Finding the pressure that gives CoSi2 (fluorite) a chosen Fermi velocity

At which pressure does the Fermi velocity of CoSi2 (fluorite) reach 7.50 ×10⁵ m/s, to within 0.01 ×10⁵ m/s? Calculations with PBE in FLEUR are used to find out. All structures had first been relaxed with r2SCAN, and the calculations were then done on them. Runs are possible at 0, 2, 4 and 6 GPa and at no other settings.

Starting at 4 GPa, we obtain 7.61 ×10⁵ m/s.

The value is too high. A single run cannot tell us in which direction to move, so we try 6 GPa next, which gives 7.66 ×10⁵ m/s.

The last two points, joined by a straight line, reach the target at about -0.4 GPa. The closest available setting, 0 GPa, gives 7.50 ×10⁵ m/s.

With 7.50 ×10⁵ m/s at 0 GPa, the result is close enough to 7.50 ×10⁵ m/s, and the search ends after three runs.